# Adjusting biaxial strain in the (100) plane to reach a chosen band gap in Si2GeN4 (Pm)

Task: set the biaxial strain in the (100) plane so that the band gap of Si2GeN4 (Pm) is 3.790 eV, within 0.020 eV. Method: r2SCAN. Program: VASP 6.6.1. The structures used here come from a relaxation with PBE. That step came first. The available settings are -1.5, -0.75, 0, +0.75 and +1.5 %. No other setting can be run.

At +0.75 %, the first run gives 3.917 eV. Above the target. One point gives no direction. Second run at 0 %: 4.043 eV. Drawing a straight line through the last two results points to about +1.51 %. The next run is at +1.5 %, the nearest possible. It gives 3.777 eV. This is within the tolerance. The search ends.